The electron affinity of Zr4Se7S (single layer) was to be brought to 5.18 eV, within 0.01 eV, by choosing the biaxial strain in its plane. Each run used WC in GPAW 26.7.0. Structure relaxation had been done earlier with PBE. Runs were possible only at -1.5, 0, +1.5 and +3 %.

A first calculation at 0 % returned 5.23 eV. Since the result was too high and the direction was not yet known, a run at -1.5 % was added. It returned 5.28 eV.

The last two results, joined by a straight line, pointed to about +1.5 %. The nearest setting was +1.5 %, which gave 5.18 eV. That met the target of 5.18 eV within the tolerance, which closed the search.